### Step by step: setting the Grüneisen parameter of BP (zinc blende) with the share of B replaced by Al

Here we search for the share of B replaced by Al that gives BP (zinc blende) a Grüneisen parameter of 0.697, to within 0.010. The calculations are done with PBEsol, using Quantum ESPRESSO. To answer this, we work with a short list of settings: 0, 25, 50, 75 and 100 %. No other settings can be used for the runs.

Our first calculation is at 100 %, and the result is 0.458. With 75 %, the next run gives 0.571. We chose this setting because the first run, made at one end of the range, gave a value that was too low, which leaves only the settings on one side.

If we draw a straight line through the last two results, it meets the target at roughly 47 %. We take the closest available setting, 50 %, and get 0.601. We moved in the right direction, but not far enough. So we go on to 0 % and get 0.698. This is within the tolerance, so we stop. In total the search needed four runs.